### Searching crystals that contain phosphorus for a given band gap

The target is a band gap of 1.00 eV, with a tolerance of 0.04 eV, among 10 crystals that contain phosphorus. Each candidate is calculated separately with HSE06 in the unnamed code. All geometries come from an earlier relaxation with r2SCAN. The table below gives the known mean atomic mass of each candidate.

```
candidate	structure	mean atomic mass (u)
Ga4AsP3	R3m	56
HfCu2P2	P-3m1	74
B4AsP3	R3m	26
In4AsP3	R3m	78
Ga2In2AsP3	R3m	67
AlIn2P3	Imm2	58
ZnSnP2	I-42d	62
Cd2SiSnP4	I-4	62
InP	zinc blende	73
Al4AsP3	R3m	34
```

For crystals that contain phosphorus, earlier results link a higher mean atomic mass to a smaller band gap in most cases. This is used to pick the next candidate.

1. The search begins with InP, which gives 1.35 eV.
2. That is too high, so the next pick has a higher mean atomic mass: In4AsP3, with 78 u. It gives 1.00 eV.

That is within the tolerance, so this crystal is the one being looked for.